The aim is to find, among 11 crystals that contain gallium, one with a minimum direct gap of 3.1 eV (tolerance 0.1 eV). Candidates are calculated one by one using r2SCAN in VASP. Geometry relaxation was done separately with r2SCAN+rVV10, and the resulting structures were used as they stood. The candidates and their previously known mean atomic mass are listed here.

```
candidate,mean atomic mass (u)
GaGeBi3Se7 (P3m1),110.2
GaBN2 (P-6m2),27.1
Ga2PN (Amm2),46.1
GaIn2N3 (Cmcm),56.9
Ga3AsSeS2 (Cm),61.0
GaB2N3 (Cmcm),22.2
GaBN2 (Aem2),27.1
GaBAs2 (Aem2),57.6
GaBP2 (Aem2),35.6
GaBAsP (R3m),46.6
AlGa2N3 (Fmm2),34.7
```

Earlier results for crystals that contain gallium show that those with a higher mean atomic mass mostly have a smaller minimum direct gap, and this guided the choice of candidates.

First candidate: Ga3AsSeS2, 0.6 eV. The value is below the target, so GaB2N3 is chosen for its lower mean atomic mass of 22.2 u. Its result is 3.1 eV. That matches 3.1 eV closely enough, so the search stops after two runs.